**Finding the biaxial strain in the (10-10) plane at which AlN (P6_3/mmc) reaches a target minimum direct gap**

At which biaxial strain in the (10-10) plane does the minimum direct gap of AlN (P6_3/mmc) reach 4.42 eV, within 0.02 eV? This question is answered by calculations with HSE06@PBE in GPAW. The calculations use structures that had previously been relaxed with PBE. Runs are available at -1.5, -0.75, 0, +0.75 and +1.5 % and at no other settings.

We begin at 0 % and obtain 4.51 eV.

The value is above the target, and one run alone does not indicate the direction of change. A second run at -0.75 % gives 4.60 eV.

According to a straight line through the last two points, the target lies at roughly +0.75 %. At +0.75 %, the nearest available setting, the value is 4.43 eV.

This meets the target: at +0.75 %, the value is 4.43 eV.

The table below lists all runs described above, in the order in which they were carried out.

\begin{tabular}{lr}
\hline
strain (\%) & minimum direct gap (eV) \\
\hline
0 & 4.51 \\
-0.75 & 4.60 \\
0.75 & 4.43 \\
\hline
\end{tabular}